Finding the biaxial strain in the (0001) plane that gives HfTi6C2N5 (R3m) a chosen volume per atom

For HfTi6C2N5 (R3m), we look for the biaxial strain in the (0001) plane that gives a volume per atom of 9.32 Å³, to within 0.02 Å³. Each run is a PBEsol calculation in VASP. We can carry out runs at -3.6, -2.4, -1.2 and 0 % and at no other settings.

The search opens with a run at 0 %, which gives 9.79 Å³. So far the value is too high. Physics gives a clear hint here: stretching a crystal usually gives it more volume. Following that hint, we move to -1.2 % and obtain 9.63 Å³. Drawing a straight line through the last two results, we expect the target at roughly -3.5 %. We run at -3.6 %, the closest available setting, and obtain 9.32 Å³. This is within the tolerance, and the search ends here after three runs.